### The lattice parameter a of RuMo (WC type) as a function of pressure

Calculations with r2SCAN, run in VASP 6.6.1, were set up to find the pressure at which the lattice parameter a of RuMo (WC type) reached 2.7340 Å, give or take 0.0010 Å. Only a fixed set of settings was available for the simulations: 0, 2.5, 5 and 7.5 GPa.

Starting at 0 GPa, the calculation returned 2.7562 Å.
The value so far was too high. Since pressure usually shortens the lattice parameters, the next run used 5 GPa, which gave 2.7409 Å.
According to a linear estimate from the last two points, the target lay at about 7.3 GPa. The run at 7.5 GPa, the nearest setting, gave 2.7337 Å.
This matched 2.7340 Å closely enough, and the search was complete.